This section finds the pressure at which the mean nearest-neighbour distance of ZrHfO4 (Cmmm) comes to 2.060 Å, within 0.002 Å, using calculations with PBEsol in Quantum ESPRESSO. Calculations are available only at 0, 4, 8 and 12 GPa.

A first run at 0 GPa yields 2.086 Å.
So far the value is too high. It is known that pressure usually brings the atoms closer together, and this points to 8 GPa as the next setting. The calculation there gives 2.059 Å.
The target is reached within the tolerance, and the search finishes here.